The task was to identify which of 8 crystals of space group P4_2/mmc has a volume per atom of 10.9 Å³ within 0.7 Å³. The volume per atom was computed successively for individual candidates with PBE in the unnamed code. The mean atomic mass of each candidate is already known and is listed below.

```
candidate	mean atomic mass (u)
As2Te	92.48
NaPS	28.67
HfBr3F	87.44
Se	78.97
BC2	11.61
Si2Br	45.36
P2C	24.65
AlO	21.49
```

For crystals of space group P4_2/mmc, earlier results indicate that the volume per atom is mostly larger where the mean atomic mass is higher. The search made use of this relation.

We began with BC2, for which the volume per atom is 7.8 Å³. To raise the result, we selected a crystal with a higher mean atomic mass: AlO, at 21.49 u. Its calculation yields 11.2 Å³. As this value matches the target within the tolerance, the search ends with this crystal, after two runs in total.